**Adjusting strain along [0001] under uniaxial stress to reach a target density in HfTaNbC3 (P3m1)**

At which strain along [0001] under uniaxial stress does the density of HfTaNbC3 (P3m1) reach 11.67 g/cm³, within 0.01 g/cm³? Calculations with MACE-MPA-0 in MACE answer the question. Calculations are available only at -3, -2, -1 and 0 %.

The calculation at 0 %, the first in the series, gives 11.62 g/cm³.

The value found up to this point is too low. Stretching a crystal usually lowers its density, so the search moves to -1 %, where the result is 11.67 g/cm³. This meets the target of 11.67 g/cm³ within the tolerance, which ends the search.